# Setting the volume per atom of Na2Se (antifluorite) through adjustment of the pressure

For Na2Se (antifluorite), the pressure is sought at which the volume per atom equals 24.996 Å³ within 0.100 Å³. The search uses PET-OMat-S as implemented in UPET. It should be borne in mind that the workflow permits runs at 0, 1, 2 and 3 GPa alone.

Starting at 3 GPa yields 24.164 Å³. The value so far is too low. Since pressure lowers the volume per atom, the next setting lies on the side this indicates, and 1 GPa gives 25.710 Å³. A straight line through the last two runs reaches the target at about 1.9 GPa. The nearest available setting is 2 GPa, which gives 24.937 Å³. This is within tolerance of the target, so the search ends here.

A summary of the runs, in the order in which they were undertaken, is given in the following table.

```
pressure (GPa)  volume per atom (Å³)
3                             24.164
1                             25.710
2                             24.937
```